Which pressure puts the density of GaN (wurtzite) at 6.476 g/cm³, allowing 0.020 g/cm³ either way? Runs with PBEsol in VASP 6.6.1 provide the answer. Runs were possible at a fixed set of values, namely 0, 4, 8 and 12 GPa.

The first run, at 0 GPa, gives 6.120 g/cm³. The value stands too low at this point. Because pressure raises the density, the right move is clear. The search goes to 8 GPa. There it finds 6.363 g/cm³. Drawing a straight line through the last two results points to about 11.7 GPa. The closest setting we can use is 12 GPa. It gives 6.474 g/cm³. It lies within the tolerance of the target. No further run is needed.

Here are all the runs, in the order they were carried out.

```
pressure (GPa)  density (g/cm³)
0                         6.120
8                         6.363
12                        6.474
```